Here we search 12 crystals that contain cadmium for one whose formation energy comes to −1.6596 eV/atom within 0.0800 eV/atom. Calculations with SevenNet-0 in SevenNet 0.13.0 are run for one candidate at a time. Before starting, it helps to look at the volume per atom of the candidates, which earlier calculations have already provided.

<table>
<tr><th>candidate</th><th>structure</th><th>volume per atom (Å³)</th></tr>
<tr><td>Mg2Cd3O5</td><td>R3m</td><td>15.1</td></tr>
<tr><td>Mg2ZnCd2Te5</td><td>R3m</td><td>34.2</td></tr>
<tr><td>HfCdO3</td><td>R-3</td><td>13.6</td></tr>
<tr><td>ScInCdO4</td><td>R3m</td><td>14.2</td></tr>
<tr><td>Cd3HgTe4</td><td>R3m</td><td>36.6</td></tr>
<tr><td>CdSi2SnO7</td><td>C2</td><td>12.4</td></tr>
<tr><td>ZnCd2TeSeS</td><td>Pmn2_1</td><td>28.4</td></tr>
<tr><td>Ga2Cd4AgAuO8</td><td>C2</td><td>15.7</td></tr>
<tr><td>MgCd3Te2Se2</td><td>P3m1</td><td>32.3</td></tr>
<tr><td>Cd2Pb8Te5S5</td><td>Cm</td><td>30.7</td></tr>
<tr><td>Mg5CdO6</td><td>C2/m</td><td>10.3</td></tr>
<tr><td>Cd10Hg2Te10SeS</td><td>P1</td><td>35.0</td></tr>
</table>

Earlier results for crystals that contain cadmium show that those with a larger volume per atom mostly have a higher formation energy. We used this to guide our choice of candidates.

Our first choice is HfCdO3, with a calculated formation energy of −2.5637 eV/atom.

We need to bring the value up, so the next crystal should have a larger volume per atom. We pick ZnCd2TeSeS (28.4 Å³) and get −0.5828 eV/atom.

That is too high. The next candidate should have a smaller volume per atom, so we choose Mg2Cd3O5, with 15.1 Å³, and obtain −1.6342 eV/atom.

This crystal fulfils the target of −1.6596 eV/atom. It is the one we were looking for, found after three runs.